We want to find the biaxial strain in the (110) plane at which Mg2GeO4 (spinel) has a mean nearest-neighbour distance of 1.835 Å, with a tolerance of 0.001 Å. To do this, we run rigid-ion Morse calculations in LAMMPS at several settings. Only a fixed set of settings is available for the runs, namely -1, 0, +1 and +2 %.

To start, we try 0 %, which gives 1.844 Å.

The result so far is too high. Since stretching a crystal usually moves its atoms apart, the next setting should lie on the side that corrects this, so we ran -1 %, which gave 1.835 Å. At -1 % we get 1.835 Å, close enough to 1.835 Å, so the search ends after two runs.